Search among crystals that contain carbon for a given maximum zone-centre phonon frequency without LO shift

Among 9 crystals that contain carbon, the search looks for a maximum zone-centre phonon frequency without LO shift of 461.50 cm⁻¹, within 30.00 cm⁻¹. Each candidate is calculated in turn with MACE-MPA-0 in MACE. Candidates and their mean nearest-neighbour distance, known from earlier calculations:

| candidate | structure | mean nearest-neighbour distance (Å) |
|---|---|---|
| AlGaCO | R3m | 1.926 |
| GeC | P3m1 | 2.001 |
| Mn6SiGeC2 | P4/mmm | 2.057 |
| Si3CO8 | P1 | 1.531 |
| Pd2BC2 | I4/mmm | 1.699 |
| Ge7Sn2C3 | P3m1 | 2.159 |
| Zr4CN | Cmmm | 2.286 |
| HfFe2C | Heusler | 2.450 |
| TaNb3V2C3 | Cm | 2.116 |

Guide for crystals that contain carbon, from earlier results: a larger mean nearest-neighbour distance mostly comes with a lower maximum zone-centre phonon frequency without LO shift.

For TaNb3V2C3, the first candidate, the result is 607.18 cm⁻¹.

Too high, so next is Zr4CN, with its larger mean nearest-neighbour distance (2.286 Å). It comes out at 459.52 cm⁻¹.

Zr4CN hits the target of 461.50 cm⁻¹ with 459.52 cm⁻¹, after two runs.